Looking through sheets that contain selenium for a set value of electron affinity

Aim: find among 13 sheets that contain selenium one whose electron affinity is 3.840 eV, within 0.060 eV. Candidates are run one by one with PBE+D3(BJ) in VASP. For each candidate, the band gap from previous calculations is listed below.

| candidate | form | band gap (eV) |
|---|---|---|
| ScSbTe2Se | 2 layers | 0.00 |
| Mo3Se2S4 | single layer | 1.69 |
| Y2Te2Se | turned 180°, Te over Te | 0.65 |
| BiSb3Te2Se4 | 2 layers | 0.49 |
| Zr2Hf2Se3S5 | single layer | 0.62 |
| MgIn2Se4 | single layer | 0.83 |
| Ga3TeSe2 | single layer | 1.77 |
| Y2Se3 | single layer | 2.01 |
| WSe2 | parallel, Se over Se | 1.44 |
| GeSnSe2S2 | 3 layers | 0.19 |
| Bi2Se3 | parallel, Se over Se | 0.68 |
| Hf3TeSe5 | single layer | 0.32 |
| MoSe2 | turned 180°, Se over Mo | 1.09 |

As a guide: in earlier results for sheets that contain selenium, a larger band gap usually came with a smaller electron affinity. The calculation for Mo3Se2S4, the first candidate, gives 3.934 eV. As the result is above the target, the next candidate should have a larger band gap. Ga3TeSe2, at 1.77 eV, comes out at 3.844 eV. That is the one. Two runs in all.